Question: at what share of Cd replaced by Mg does the density of ZnCdO2 (P3m1) reach 4.33 g/cm³, within 0.10 g/cm³? I answered this with PBEsol calculations in the unnamed plane-wave code. There are no runs outside 0, 33.3, 66.7 and 100 %, so intermediate settings cannot be checked.

First run, at 33.3 %: 5.71 g/cm³.

Above the target, and one run cannot tell which way to move. At 100 %: 4.27 g/cm³.

That is close enough to 4.33 g/cm³ to be within the tolerance, so no further runs are needed.